## A crystal with the chosen elastic constant C12 among crystals of space group P31m that contain nitrogen

Of 10 crystals of space group P31m that contain nitrogen, I want the one whose elastic constant C12 is 90 GPa, within 1 GPa. Calculations with r2SCAN in the unnamed code are done for one candidate at a time.

The following table shows the formation energy of the candidates, as obtained in earlier calculations.

```
candidate   formation energy (eV/atom)
Al5GaN6                         −1.469
In6AsN5                         −0.065
AlIn5N6                         −0.335
ScAl2In3N6                      −0.837
Sc6AsN5                         −1.789
Al3Ga2InN6                      −1.012
In5BN6                          −0.123
Al6AsN5                         −1.287
GaIn5N6                         −0.176
ScIn5N6                         −0.394
```

Among crystals of space group P31m that contain nitrogen, the formation energy and the elastic constant C12 have mostly moved in opposite directions in earlier results: where the formation energy is higher, the elastic constant C12 is usually lower. The search uses this as a guide.

1. I start with Sc6AsN5, which gives 116 GPa.
2. Too high, so I pick ScIn5N6, whose formation energy is higher at −0.394 eV/atom. Its result is 114 GPa.
3. Since the value is too high, a higher formation energy is needed. In5BN6 has −0.123 eV/atom and gives 119 GPa.
4. The result for In5BN6 goes against the guide, so formation energy cannot be the only factor. The search continues from here. Since the value is too high, a higher formation energy is needed. In6AsN5 has −0.065 eV/atom and gives 90 GPa.

So this is the crystal that fits the target of 90 GPa. The search ends after four runs.